At which share of Se replaced by S does the lattice parameter a of BeSe (zinc blende) reach 5.163 Å? A deviation of 0.020 Å is allowed. The runs use BLYP in VASP. The settings at which a calculation may be performed are restricted to 0, 25, 50, 75 and 100 %.

The first run is at 75 %. It gives 5.005 Å. The result falls short of the target. A second run is needed to find the direction. At 50 % the value is 5.085 Å.

A linear estimate from the last two runs points to about 26 %. The run at 25 % is the nearest possible. Its value is 5.165 Å. The target is met within the tolerance. That ends the search after three runs.